We sought to identify which of 9 crystals that contain silver has a longitudinal speed of sound of 4.6 km/s, to within 0.1 km/s, by calculating the longitudinal speed of sound of one candidate at a time with PBEsol in the unnamed code.

Prior calculations have established the volume per atom of all the candidates, and we summarise them as follows.

```
candidate        structure  volume per atom (Å³)
GaAg2Au              P-6m2                  16.6
CuAgRhIr              P3m1                  14.0
AgRhIr2               P3m1                  14.5
ZnAg2SnS4           Pmn2_1                  22.2
Ca6Ag6SbAsP4           P-6                  20.2
ZnCuAgPt              Pmm2                  14.2
Ag2RhIr               P3m1                  15.1
KAg2Cl3               Immm                  23.0
InAgAu        half-Heusler                  21.5
```

For crystals that contain silver, previous calculations indicate that those with a larger volume per atom mostly have a lower longitudinal speed of sound, and the next candidate was chosen on this basis. The search started with AgRhIr2, yielding 4.9 km/s. The result lies above the target. The next candidate, GaAg2Au, has a larger volume per atom (16.6 Å³) and gave 3.7 km/s. A straight line through the last two results places the target at a volume per atom of about 15.0 Å³. Of the remaining candidates, Ag2RhIr (15.1 Å³) comes closest, and it gave 4.6 km/s. As the value lies within the tolerance, this is the crystal sought, found after three runs.